## Finding the biaxial strain in the (001) plane that gives MnFe2Ni7Pd2 (Pmm2) the wanted density

This entry searches for the biaxial strain in the (001) plane at which the density of MnFe2Ni7Pd2 (Pmm2) is 9.41 g/cm³, allowing 0.02 g/cm³. PBEsol calculations in VASP supply the values. For reference, the settings that can be run are -3, -1.5, 0, +1.5 and +3 %. Values in between cannot be computed directly.

The first run, at +3 %, gives 9.31 g/cm³. So far the result is too low. It is known that stretching a crystal usually lowers its density. That points to 0 % as the next setting, and it gives 9.52 g/cm³. Linearly, the last two runs point to about +1.6 %. The run at +1.5 %, as close as the settings allow, gives 9.41 g/cm³. With this result inside the tolerance, the search is complete after three runs.